At which shear strain between [100] and [001] does the mean nearest-neighbour distance of TaAlRu2 (P4/mmm) come to 2.6249 Å, within 0.0020 Å? This is determined here with vdW-DF-C09 calculations carried out in SIESTA. Runs can be carried out only at 0, +1.8, +3.6 and +5.4 %, so the answer has to be found among these settings.

The initial run is made at 0 % and gives 2.6577 Å. With the first run at an extreme setting and its value too high, all remaining choices lay on one side. Of these, +1.8 % was taken next. Its result was 2.6414 Å.

A straight line through the last two results reaches the target at about +3.6 %. The nearest available setting is +3.6 %, which gives 2.6250 Å. With this result the target of 2.6249 Å is met within the tolerance, and the search ends.

Each of the runs mentioned above is listed in the table that follows, in the order of calculation.

```
strain (%),mean nearest-neighbour distance (Å)
0,2.6577
1.8,2.6414
3.6,2.6250
```